Searching single layers for a target in-plane Young's modulus

We search 11 single layers for an in-plane Young's modulus of 104.01 N/m within 4.00 N/m, calculating each candidate separately with PBEsol in GPAW. Earlier calculations give the mean nearest-neighbour distance of each candidate, listed below.

| candidate | mean nearest-neighbour distance (Å) |
|---|---|
| LuTlAsCl | 2.793 |
| SbAsTe2S | 2.783 |
| WSe2 | 2.524 |
| PbI2 | 3.213 |
| GeSn3C4 | 1.958 |
| HfSn2Se6 | 2.683 |
| NiO | 1.887 |
| AlBSb2 | 2.247 |
| PbCl2 | 2.891 |
| PbBr2 | 3.025 |
| PbF2 | 2.466 |

Earlier results for single layers show that those with a larger mean nearest-neighbour distance mostly have a lower in-plane Young's modulus. This guides the choice among the candidates.

1. We start with LuTlAsCl, whose in-plane Young's modulus comes out as 52.22 N/m.
2. To raise the value, the next candidate is PbF2, with a smaller mean nearest-neighbour distance of 2.466 Å. It gives 30.19 N/m.
3. The result for PbF2 moves away from the target, against the rule of thumb, so the mean nearest-neighbour distance is not all that counts. Since the value is too low, we move to a smaller mean nearest-neighbour distance and calculate NiO (1.887 Å), which yields 104.28 N/m.

This crystal meets the target, and the search ends.